### Screening crystals that contain magnesium for a target minimum optical phonon frequency

The search covers 16 crystals that contain magnesium. For each candidate, VASP 6.6.1 calculates the minimum optical phonon frequency with PBE. The target is 38 cm⁻¹, with a tolerance of 7 cm⁻¹.

The following table lists the bulk modulus of each candidate. These values come from earlier calculations.

| candidate | structure | bulk modulus (GPa) |
|---|---|---|
| MgSnAs2 | P3m1 | 43.2 |
| Mg2Pt | antifluorite | 69.7 |
| MgZnSn2O6 | R3 | 141.4 |
| MgZnO2 | P4/mmm | 159.3 |
| Mg4ZnO5 | C2/m | 154.4 |
| MgCd2HgTe4 | Amm2 | 34.7 |
| MgZnCd2S4 | I-4 | 57.9 |
| MgHgTe2 | P6_3mc | 33.9 |
| MgSnN2 | P-4m2 | 123.7 |
| MgGeO3 | C2/m | 114.1 |
| MgZnCd2Te4 | Cm | 36.6 |
| MgAlAg2 | Heusler | 80.8 |
| Mg2HgTe2S | P3m1 | 38.5 |
| Mg2ZnCdS4 | I-42m | 58.3 |
| Mg2Zn3CdO6 | P3m1 | 152.9 |
| MgZn6CdS8 | P-42m | 65.7 |

Among crystals that contain magnesium, a higher bulk modulus mostly goes with a higher minimum optical phonon frequency. The search uses this to choose the next candidate. The first calculation is for Mg4ZnO5. The minimum optical phonon frequency is 138 cm⁻¹. The value is too high. MgAlAg2 is calculated next, because its bulk modulus of 80.8 GPa is lower. The result is 89 cm⁻¹. This result is too high. The next candidate therefore has a lower bulk modulus. It is Mg2HgTe2S, with a bulk modulus of 38.5 GPa. Its result is 26 cm⁻¹. Fitting a straight line to the last two results gives a bulk modulus of about 46.6 GPa. Of the candidates left, MgSnAs2 is closest, with 43.2 GPa. It yields 45 cm⁻¹. The sought crystal has been found. No further candidates are checked.